We now use MACE 0.3.16 and MACE-MPA-0 to find out at what strain along [001] under uniaxial stress the mean nearest-neighbour distance of Si3GeSn2 (Cm) comes to 2.4664 Å, allowing a tolerance of 0.0004 Å. Each calculation has to use one of the settings listed here: -2.25, -1.5, -0.75 and 0 %.

Starting at 0 %, we obtain 2.4755 Å. With the value currently too high, we can use the fact that stretching a crystal usually moves its atoms apart. This points us to -1.5 %, which gives 2.4693 Å.

A linear estimate from the last two runs points to about -2.20 %. The nearest setting we can use is -2.25 %, and it gives 2.4666 Å. This is near enough to 2.4664 Å, so we stop after three runs.